At which strain along [0001] under uniaxial stress does the density of Ga4Te3Se (P3m1) reach 5.296 g/cm³, within 0.006 g/cm³? To answer this I ran calculations with PET-OMat-S+D3(BJ) in UPET. Only the settings 0, +1, +2 and +3 % can be run, and no values in between.

The first run, at 0 %, gave 5.379 g/cm³.

With the result too high, I relied on the fact that stretching a crystal usually lowers its density. That points towards +2 %, which gave 5.295 g/cm³. With this result the target is met within the tolerance, after two runs.